With PET-OMat-S in UPET 0.3.1, 12 crystals that contain indium are calculated one at a time until an elastic constant C33 within 6.0 GPa of 101.1 GPa is found.

For each candidate, the mean nearest-neighbour distance is already available from previous calculations, as follows.

\begin{tabular}{lr}
\hline
candidate & mean nearest-neighbour distance (Å) \\
\hline
Mn3In2Co6Sb (P-3m1) & 2.561 \\
InFe3O6 (R3) & 2.011 \\
In2GeTe (I-42d) & 2.741 \\
LiY2ZnIn2 (P-6m2) & 2.921 \\
Ga3InBAs5 (R3m) & 2.392 \\
Mn4In5Ni (P4/mmm) & 2.826 \\
InPd2Sn (P4/mmm) & 2.889 \\
InCo3PbS2 (R-3m) & 2.321 \\
Ga3In4As7 (R3m) & 2.566 \\
In3Ni6CuAg2 (P-6m2) & 2.560 \\
LaInRh2Bi (I4mm) & 2.811 \\
Al2GaIn3Sb6 (P3m1) & 2.749 \\
\hline
\end{tabular}

Within crystals that contain indium, the mean nearest-neighbour distance and the elastic constant C33 have so far tended to move in opposite directions, those with a larger mean nearest-neighbour distance mostly having a lower elastic constant C33. This informs the selection. The search starts with Al2GaIn3Sb6, which gives 79.6 GPa. This is too low, so a crystal with a smaller mean nearest-neighbour distance is taken next: Ga3In4As7, with 2.566 Å. It gives 104.5 GPa. The value 104.5 GPa for Ga3In4As7 satisfies the target of 101.1 GPa, which ends the search after two runs.